Searching crystals that contain thallium for a target minimum direct gap

The question is which of 11 crystals that contain thallium comes within 0.10 eV of a minimum direct gap of 0.46 eV. Calculations with revPBE in FLEUR check one candidate at a time. Structure relaxation precedes these calculations and uses PBE.

The following list shows the mean atomic mass, known for all candidates.

```
candidate           mean atomic mass (u)
TlBr (zinc blende)                 142.1
LuTlSeS (R3m)                      122.6
TlCl (zinc blende)                 119.9
LaTlSeS (R3m)                      113.6
Tl2CdGeTe4 (I-42m)                 138.0
TlI (zinc blende)                  165.6
LuTlTe2 (R-3m)                     158.6
TlF (zinc blende)                  111.7
TlSbTe2 (R-3m)                     145.3
TiTl2CdTe4 (I-42m)                 134.9
TlBiTe2 (R-3m)                     167.1
```

Earlier results on crystals that contain thallium guide the selection. Where the mean atomic mass is higher, the minimum direct gap is mostly smaller.

We start with TlF. Its minimum direct gap comes out as 3.32 eV. Since the value is too high, we choose LuTlTe2, whose mean atomic mass is higher at 158.6 u. Its result is 1.58 eV. That is too high, so the next candidate has a higher mean atomic mass: TlBiTe2, at 167.1 u. It gives 0.51 eV. This crystal meets the target of 0.46 eV. The search ends after three runs.